# The strain along [010] under uniaxial stress at which MgCd2HgSe4 (Pmm2) reaches a target density

The question here is which strain along [010] under uniaxial stress sets the density of MgCd2HgSe4 (Pmm2) to 5.380 g/cm³, within 0.005 g/cm³, and we answer it with PBE calculations in VASP 6.6.1. The available settings are -3, -1.5, 0, +1.5 and +3 %, and no others.

Our first run uses 0 % and returns 5.427 g/cm³. So far the result is too high, and stretching a crystal usually lowers its density. The search therefore continues with +3 % and obtains 5.379 g/cm³. This is close enough to the target of 5.380 g/cm³, which ends the search after two runs. The runs, interpolated, give about +2.94 % for exactly 5.380 g/cm³.